For ZnPt3 (Cu3Au type), we look for the strain along [001] under uniaxial stress at which the mean nearest-neighbour distance equals 2.782 Å within 0.002 Å. Each run uses PBE in CP2K. The calculations cover only the settings 0, +1, +2 and +3 %.

We start the search at +1 %, which gives 2.770 Å.

The value falls short of the target, and one point alone gives no direction. We therefore run at +2 % and find 2.760 Å.

From a linear estimate through the last two points, the target lies at about -0.2 %. At 0 %, the closest available setting, the calculation gives 2.781 Å.

With this value inside the tolerance, the search stops. It takes three runs in all.